### Finding the thickness of a film with (100) faces that gives GaAu (Pnma) a chosen mean nearest-neighbour distance

We want the mean nearest-neighbour distance of GaAu (Pnma) to come to 2.5678 Å, give or take 0.0010 Å, by changing the thickness of a film with (100) faces. Each run is a calculation with PET-MAD-S 1.6 in UPET. Only the following settings are available for runs: 6.2, 9.3, 12.4 and 15.5 Å.

At 9.3 Å, the starting point, the result is 2.5850 Å. The value is above the target. With only one run we do not yet know the direction, so we try 12.4 Å and obtain 2.5896 Å.

The last step went the wrong way, so we try 6.2 Å, on the other side. This gives 2.5681 Å. This result is close enough to the target of 2.5678 Å, and we stop here after three runs.